At what pressure does the maximum zone-centre phonon frequency without LO shift of InSb (zinc blende) reach 173.7 cm⁻¹, to within 2.0 cm⁻¹? We answer this with calculations using PBE in VASP 6.6.1. The settings at which a run can be made are 0, 2, 4 and 8 GPa, and none besides.

The first run, at 4 GPa, gives 183.8 cm⁻¹. The value is above the target. One run alone does not show the direction to move in, so we try 2 GPa next and obtain 174.6 cm⁻¹. This is within the tolerance, so the search stops here.